The aim is to identify one of 10 crystals that contain tin with a band gap of 4.191 eV, accurate to 0.200 eV, and HSEsol calculations in VASP 6.6.1 are carried out candidate by candidate. The structures had been optimised beforehand with PBEsol, a different method from that of the present calculations. Each candidate's mean atomic mass, known from the outset, is collected in the table that follows.

\begin{tabular}{lr}
\hline
candidate & mean atomic mass (u) \\
\hline
Si3GeSn2 (I-4m2) & 65.7 \\
SnSe (rock salt) & 98.8 \\
SiSn3O8 (Pmm2) & 42.7 \\
ZnSnSb2 (I-42d) & 106.9 \\
BaSnB2O6 (R-3) & 37.4 \\
SiSn (Imm2) & 73.4 \\
BaZrSnPbO6 (Pmm2) & 65.0 \\
Cu2HgSnTe4 (Fmm2) & 119.6 \\
Si2SnO6 (C222) & 30.1 \\
Mg4SiSnO8 (F-43m) & 26.6 \\
\hline
\end{tabular}

For crystals that contain tin, earlier results show that the mean atomic mass and the band gap mostly move in opposite directions, with a higher mean atomic mass usually coinciding with a smaller band gap, and the search made use of this.

The first calculation, for SnSe, returns 0.183 eV.

Since the target is undershot, the next candidate is BaSnB2O6, whose mean atomic mass is lower at 37.4 u, and it returns 5.592 eV.

On a linear estimate from the two latest results, the target corresponds to a mean atomic mass of roughly 53.3 u, so SiSn3O8 (42.7 u), the closest of those left, is calculated next and yields 2.995 eV.

After three runs, the search ends without a match. Both the accumulated results and the selection rule point to a mean atomic mass between 37.4 u and 42.7 u for the sought crystal, but no remaining candidate lies in this range, and the nearest result, 2.995 eV, belongs to SiSn3O8.